The task is to find which of 15 crystals of two elements has a maximum zone-centre phonon frequency without LO shift of 812.1 cm⁻¹, within 20.0 cm⁻¹. The maximum zone-centre phonon frequency without LO shift is calculated for one candidate at a time with WC in GPAW. The table below collects the mean nearest-neighbour distance of all candidates, as obtained in earlier calculations.

<table>
<tr><th>candidate</th><th>structure</th><th>mean nearest-neighbour distance (Å)</th></tr>
<tr><td>YPb3</td><td>Cu3Au type</td><td>3.398</td></tr>
<tr><td>AlP</td><td>zinc blende</td><td>2.370</td></tr>
<tr><td>InAs</td><td>zinc blende</td><td>2.633</td></tr>
<tr><td>Si5Ge3</td><td>Amm2</td><td>2.376</td></tr>
<tr><td>SiSn</td><td>zinc blende</td><td>2.596</td></tr>
<tr><td>CdAg</td><td>CsCl type</td><td>2.865</td></tr>
<tr><td>GaIr</td><td>CsCl type</td><td>2.626</td></tr>
<tr><td>YSe</td><td>rock salt</td><td>2.846</td></tr>
<tr><td>PdSe</td><td>NiAs type</td><td>2.626</td></tr>
<tr><td>Na3Au</td><td>Fm-3m</td><td>3.143</td></tr>
<tr><td>YHg</td><td>CsCl type</td><td>3.181</td></tr>
<tr><td>LaAl6</td><td>Pm-3m</td><td>2.676</td></tr>
<tr><td>GaSb</td><td>wurtzite</td><td>2.644</td></tr>
<tr><td>LaO</td><td>rock salt</td><td>2.551</td></tr>
<tr><td>TaB2</td><td>P6/mmm</td><td>1.998</td></tr>
</table>

Among crystals of two elements, a larger mean nearest-neighbour distance mostly goes with a lower maximum zone-centre phonon frequency without LO shift, according to earlier results. This guides the choice of candidates. Calculation of GaIr comes first and gives 178.1 cm⁻¹. The result lies below the target. Next is TaB2, whose mean nearest-neighbour distance of 1.998 Å is smaller, and the calculation gives 802.6 cm⁻¹. The result is close enough to the target, and the search stops at this crystal.